Finding the pressure that gives Ta2O5 (I4/mmm) a set minimum direct gap

The task: find the pressure that gives Ta2O5 (I4/mmm) a minimum direct gap of 3.68 eV, within 0.01 eV. We calculate with HSE06@PBE in GPAW. Before these calculations we relax all structures with PBE. Our data set gives results at 0, 2.5, 5 and 10 GPa only.

At 0 GPa the calculation gives 3.46 eV.

With the first run placed at the extreme end of the range and its result too low, the search could only move in one direction. 2.5 GPa was therefore tried next, giving 3.51 eV.

The linear estimate from the last two runs is about 11.0 GPa. The nearest setting we can use is 10 GPa. The result is 3.68 eV.

This meets the target of 3.68 eV. The search ends.